My aim was a crystal with an effective hole mass of 0.854 mₑ, within 0.050 mₑ, chosen from 15 crystals that contain tin. I calculated each candidate's effective hole mass in turn with PBE+D3(BJ) in VASP. Earlier calculations already give the minimum direct gap of each candidate, and I have collected them in the table below.

```
candidate          minimum direct gap (eV)
Mg3Sn5O8 (P4mm)                       1.25
Sn5Se3S7 (P3m1)                       0.86
SnPbP2 (P3m1)                         0.76
PtSn3Se2S6 (Cm)                       0.69
Zr2Sn2SeS7 (P3m1)                     1.04
CdSnS2 (R3m)                          0.69
CdSnO2 (P2_1/m)                       0.97
Hf3SnS8 (P2/m)                        1.12
CdSnO2 (Cm)                           0.87
ZrHfSn2S8 (P3m1)                      1.57
ZrSn2Se5S (P3m1)                      0.81
GeSnSeS3 (P3m1)                       0.80
MgSnO2 (Amm2)                         1.27
MgSn3O4 (Cm)                          1.36
ZnCd2SnO4 (Pmm2)                      1.55
```

To pick the next candidate, I leaned on a pattern seen in earlier results for crystals that contain tin: where the minimum direct gap is larger, the effective hole mass is mostly larger as well.

I started with Sn5Se3S7, which gives 0.563 mₑ. The result is below the target, so I picked CdSnO2 (P2_1/m), whose minimum direct gap is larger at 0.97 eV. It gives 0.892 mₑ. So this is the crystal the search was meant to find.